The biaxial strain in the (100) plane giving Mg2SiSnAs4 (I-4) a median optical transition energy of 4.75 eV (within 0.01 eV) is sought. Each run uses HSE06 in VASP. Runs are available only at -2, -1, 0, +1 and +2 %.

Initial setting 0 %, result 4.77 eV. Value too high. Probe at -2 % to find the direction: 4.84 eV.

From a linear fit to the last two runs, target near +0.6 %. Closest setting +1 % gives 4.72 eV. The two neighbouring settings 0 % and +1 % bracket the target of 4.75 eV, yet both results are outside the tolerance, so the search stops here. Nearest result: 4.77 eV, for 0 %. Linear estimate of where the target would be reached: +0.4 %.

The runs so far are listed below in chronological order.

\begin{tabular}{lr}
\hline
strain (\%) & median optical transition energy (eV) \\
\hline
0 & 4.77 \\
-2 & 4.84 \\
1 & 4.72 \\
\hline
\end{tabular}